Our task is to locate the biaxial strain in the (010) plane that brings the in-plane stress of SiGeN2O (Cc) to 7.6 GPa, within 0.8 GPa, by means of PET-OMAD-S calculations in UPET. Runs may be carried out at -3, -1.5, +1.5 and +3 %, and at no other settings.

A first calculation at -1.5 % gives a value of -3.8 GPa. We know from physics that more stretching needs more tensile stress. With the present value too low, the appropriate next setting is +1.5 %, and the calculation there gives 3.9 GPa. From a linear estimate based on the last two runs, the target should be reached at about +2.9 %. The run at +3 %, the nearest possible setting, gives 7.7 GPa. This lies within the tolerance of the target, and the search ends here after three runs.